# Screening films that contain nitrogen for a target value of band gap

This section follows a search among 13 films that contain nitrogen for a band gap of 1.448 eV, within 0.090 eV, in which the candidates are calculated one at a time with PBEsol in VASP.

As a starting point, the following table lists the mean nearest-neighbour distance for each candidate, as known from earlier calculations.

| candidate | crystal structure | film | mean nearest-neighbour distance (Å) |
|---|---|---|---|
| InAlN2(100) | Pna2_1 | 5.7 Å | 1.87 |
| HfTiN2(10-10) | P-3m1 | 7.9 Å | 2.12 |
| Hf3CN2(10-10) | P6_322 | 14.2 Å | 2.20 |
| Al2GaP2N(100) | Imm2 | 5.4 Å | 2.12 |
| Sc2AlGa3N6(10-10) | P31m | 9.9 Å | 1.92 |
| Al3InN4(11-20) | P3m1 | 6.4 Å | 1.86 |
| Zr2N(100) | rutile | 10.7 Å | 2.22 |
| Al2In2AsN3(010) | Cm | 7.0 Å | 1.99 |
| La2Si3N4O3(100) | P-42_1m | 3.9 Å | 1.80 |
| Al2GaN3(110) | – | 9 Å, Ga at the surface | 1.98 |
| Sn3N4(0001) | P6_3/m | 3.4 Å | 2.02 |
| Ga3AsN2(100) | Imm2 | 3.4 Å | 1.94 |
| ScAlN2(010) | C2/m | 4.5 Å | 1.98 |

Earlier results for films that contain nitrogen show that those with a larger mean nearest-neighbour distance mostly have a smaller band gap. This guides the choice among the candidates. For the first candidate, InAlN2(100), the band gap is found to be 1.303 eV. To raise the result, a crystal with a smaller mean nearest-neighbour distance is chosen, namely Al3InN4(11-20) at 1.86 Å, and it yields 1.500 eV. This is the crystal that was sought, and the search ends here.